Which of 13 crystals that contain nitrogen has a longitudinal speed of sound of 7.063 km/s, within 0.100 km/s? The longitudinal speed of sound is calculated with r2SCAN in the unnamed code for one candidate at a time.

Known mean atomic mass for all candidates:

| candidate | structure | mean atomic mass (u) |
|---|---|---|
| WN | WC type | 99 |
| Ge2SnN4 | I-42d | 46 |
| AlGaIn4N6 | P3m1 | 53 |
| B6AsN5 | Cm | 17 |
| NbMoN2 | Imm2 | 54 |
| TiMoN | I4_1md | 53 |
| Sc3GaN4 | P4/mmm | 33 |
| TaW2N3 | P-62m | 98 |
| AsNO | I2_12_12_1 | 35 |
| Sc5InN6 | P-3m1 | 35 |
| Zr2N2O | I4/mmm | 45 |
| Sc2InN3 | Immm | 41 |
| TaNbN | P4/nmm | 96 |

Earlier results for crystals that contain nitrogen show that those with a higher mean atomic mass mostly have a lower longitudinal speed of sound. This guides the choice of candidates. Candidate 1, Sc5InN6: longitudinal speed of sound 8.958 km/s. Above target. AlGaIn4N6, whose mean atomic mass is higher at 53 u, gives 6.206 km/s. Linear estimate: target at mean atomic mass ≈ 47 u. The closest remaining candidate, Ge2SnN4 at 46 u, gives 6.646 km/s. By a linear estimate from the last two results, the target lies at about 39 u in mean atomic mass. Next is Sc2InN3 (41 u): 8.103 km/s. The last two results, joined by a straight line, place the target near a mean atomic mass of 45 u. Zr2N2O, with 45 u, is closest of those left. Result: 7.070 km/s. This crystal satisfies the search for 7.063 km/s. Total: five runs.